The question addressed is which of 10 sheets that contain tellurium reaches an in-plane Young's modulus of 37.4 N/m, within 3.0 N/m. The in-plane Young's modulus is obtained candidate by candidate from PET-OMAD-S calculations in UPET 0.3.1. The candidates and their mean nearest-neighbour distance, as known from earlier calculations, are given in the table below.

| candidate | mean nearest-neighbour distance (Å) |
|---|---|
| ReMoTe4 | 2.685 |
| PtTe2 | 2.681 |
| InBiSb2Te6 | 2.981 |
| ScSbTe2Se | 2.873 |
| Bi2TeSe2 | 2.959 |
| W2MoTe3S3 | 2.508 |
| GeBi2Te2Se2 | 2.911 |
| Sc2GeTe4 | 2.825 |
| WTeS | 2.516 |
| MoTe2 | 2.713 |

Earlier results for sheets that contain tellurium show that those with a larger mean nearest-neighbour distance mostly have a lower in-plane Young's modulus. This guides the choice of candidates. The first candidate is ScSbTe2Se, with a calculated in-plane Young's modulus of 52.8 N/m. Since the result is too high, the search moves to a larger mean nearest-neighbour distance. The candidate Bi2TeSe2, whose mean nearest-neighbour distance is 2.959 Å, gives 38.5 N/m. Accordingly, this is the crystal sought, and the search is concluded.